Which of 10 crystals of space group R3m that contain arsenic has a bulk modulus of 56.4 GPa, within 0.5 GPa? Calculations with SevenNet-l3i5 in SevenNet 0.13.0 answer this, one candidate at a time.

The volume per atom of each candidate is already known from earlier calculations and is listed in the following table.

\begin{tabular}{lr}
\hline
candidate & volume per atom (Å³) \\
\hline
Al3In2As3P2 & 24.71 \\
Al4AsP3 & 21.40 \\
Ga5AsP4 & 21.35 \\
Ga5SbAs3P & 24.19 \\
In4SbAs2P & 30.57 \\
Al4SbAs2P & 24.39 \\
Ga4SbAs2P & 24.29 \\
Ga5As4P & 23.11 \\
Al2SbAs & 27.08 \\
Al8SbAs3P4 & 22.82 \\
\hline
\end{tabular}

Earlier results for crystals of space group R3m that contain arsenic show that those with a larger volume per atom mostly have a lower bulk modulus. This guides the choice among the candidates.

We begin with Al4AsP3, for which the calculation gives 82.0 GPa.

The value is above the target, and the next candidate is therefore Al2SbAs, whose volume per atom of 27.08 Å³ is larger. Its result is 56.4 GPa.

That agrees with 56.4 GPa within the tolerance, so this crystal is the one we were looking for.